Among 14 crystals of space group P4/mmm that contain platinum, we seek one with a mean nearest-neighbour distance of 2.5810 Å ± 0.0100 Å, computing candidates in turn with r2SCAN using the unnamed plane-wave code.

For guidance, the mean atomic mass of each candidate is listed:

```json
[
  {"candidate": "CdPt", "mean atomic mass (u)": 153.75},
  {"candidate": "MnCo2Ni2CuPt2", "mean atomic mass (u)": 92.99},
  {"candidate": "MnFe4Co2Pt", "mean atomic mass (u)": 73.91},
  {"candidate": "Pt5Rh", "mean atomic mass (u)": 179.72},
  {"candidate": "Pt3Rh", "mean atomic mass (u)": 172.04},
  {"candidate": "LiZnPt2", "mean atomic mass (u)": 115.62},
  {"candidate": "Al3PtRu2", "mean atomic mass (u)": 79.69},
  {"candidate": "Al6Cu3PtRu2", "mean atomic mass (u)": 62.48},
  {"candidate": "PtPbTeSe", "mean atomic mass (u)": 152.21},
  {"candidate": "LiCdPt6", "mean atomic mass (u)": 161.23},
  {"candidate": "TiAl2Pt", "mean atomic mass (u)": 74.23},
  {"candidate": "NiPt3Si4Ge4", "mean atomic mass (u)": 87.23},
  {"candidate": "LaZnPt2", "mean atomic mass (u)": 148.61},
  {"candidate": "PdPt", "mean atomic mass (u)": 150.75}
]
```

Among crystals of space group P4/mmm that contain platinum, a higher mean atomic mass has mostly gone with a larger mean nearest-neighbour distance in earlier results, and this guides the search.

1. We start with PtPbTeSe, whose mean nearest-neighbour distance comes out as 2.8845 Å.
2. To lower the result, the next candidate has a lower mean atomic mass: Al6Cu3PtRu2 at 62.48 u, yielding 2.5733 Å.

This crystal is the one sought, and the search ends.